**Search for a given formation energy among crystals that contain antimony**

The aim is to identify, among 11 crystals that contain antimony, a crystal whose formation energy is -1.376 eV/atom within 0.070 eV/atom. Calculations with PBE+U in VASP are performed on one candidate at a time.

For each candidate the volume per atom is known from prior calculations, as set out below.

| candidate | volume per atom (Å³) |
|---|---|
| Cs2Co2Sb2O7 (C2/m) | 21.5 |
| Li3V2SbO6 (C2/m) | 10.3 |
| Sr2CoSbO5 (Ima2) | 15.4 |
| Gd3Ni3Sb4 (Fdd2) | 21.8 |
| MnSbO3F (P2_1/c) | 13.1 |
| Na3V2SbO6 (C2/m) | 11.9 |
| Eu3Ni3Sb4 (I-43d) | 23.5 |
| EuAl2Sb4 (Pnma) | 30.4 |
| Li3Fe3SbO8 (C2/m) | 10.7 |
| CsV3SbO9 (Pmn2_1) | 13.6 |
| Gd2Rh12Sb7 (P-3) | 18.6 |

The choice of candidates rests on earlier findings for crystals that contain antimony, according to which their volumes per atom and formation energies mostly increase together.

1. For Cs2Co2Sb2O7, the first candidate, the formation energy is found to be -1.659 eV/atom.
2. Since the value falls short of the target, the search turns to a crystal with a larger volume per atom, namely Eu3Ni3Sb4 (23.5 Å³). The result is -0.534 eV/atom.
3. According to a straight line through the two most recent results, the target corresponds to a volume per atom of about 22.0 Å³. The candidate closest to this value is Gd3Ni3Sb4, with 21.8 Å³, and it produces -0.779 eV/atom.

Taken together with the guiding rule, the results place the volume per atom of the desired crystal between 21.5 Å³ and 21.8 Å³, in keeping with the target of -1.376 eV/atom. No candidate yet to be examined has a volume per atom in this range, and the search therefore concluded without a result. Of the crystals computed, Cs2Co2Sb2O7 came closest, with -1.659 eV/atom.